# Finding the biaxial strain in the (110) plane that gives BaZrO3 (cubic perovskite) the wanted volume per atom

Using PBE in VASP, I vary the biaxial strain in the (110) plane until the volume per atom of BaZrO3 (cubic perovskite) is 14.87 Å³ to within 0.03 Å³. I can only run the calculations at -1.6, -0.8, 0, +0.8 and +1.6 %.

Starting at 0 %, I get 15.20 Å³.

Result is too high. From physics, stretching a crystal usually gives it more volume. Next I ran -1.6 %, and it gave 14.88 Å³. Close enough to 14.87 Å³. Search done.